**Finding the pressure that gives MoTe2O9 (P-3m1) a chosen band gap**

For MoTe2O9 (P-3m1), we look for the pressure at which the band gap equals 2.067 eV within 0.030 eV. Each run uses GLLB-SC in GPAW 26.7.0. The crystal structures used here come from an earlier relaxation with PBEsol. The calculations cover only the settings 0, 3, 6 and 9 GPa.

The first run, at 0 GPa, gives 1.860 eV. An extreme setting starts the search, and its result falls short of the target. This leaves candidates on one side only. Among them, 6 GPa comes next and gives 2.314 eV. A linear estimate from the last two runs places the target near 2.7 GPa. We run at 3 GPa, the closest available setting, and obtain 2.085 eV. This lies within the tolerance, and the search ends after three runs.